**Screening crystals of space group Imm2 by Debye temperature**

The question is which of 11 crystals of space group Imm2 has a Debye temperature of 405 K, within 7 K. The Debye temperature is calculated with LDA in CP2K 2026.2, one candidate at a time.

Previous calculations provide the volume per atom for all candidates, as follows:

| candidate | volume per atom (Å³) |
|---|---|
| Al3Sb2P | 25.26 |
| Al2GaSb2As | 26.14 |
| Si2Ge2PbC | 18.90 |
| Al3PN2 | 12.74 |
| Ga3Sb2P | 24.81 |
| Si3Ge5Sn2 | 22.96 |
| Zn3Hg2SeS4 | 21.55 |
| In3AsP2 | 25.77 |
| In3Sb2P | 30.52 |
| In4BAsP4 | 22.26 |
| ZnHg2Te3 | 31.55 |

Among crystals of space group Imm2, a larger volume per atom has mostly gone with a lower Debye temperature in earlier results. That guided the choice here.

1. The first candidate is In3AsP2, with a Debye temperature of 280 K.
2. The value is too low, so a smaller volume per atom is needed. Zn3Hg2SeS4, at 21.55 Å³, gives 243 K.
3. Contrary to expectation from volume per atom, the result for Zn3Hg2SeS4 lies further from the target. The search continues with another candidate. Since the value is too low, the next choice is Si2Ge2PbC, whose volume per atom is smaller at 18.90 Å³. The result is 401 K.

This is the crystal in question. The search is finished after three runs.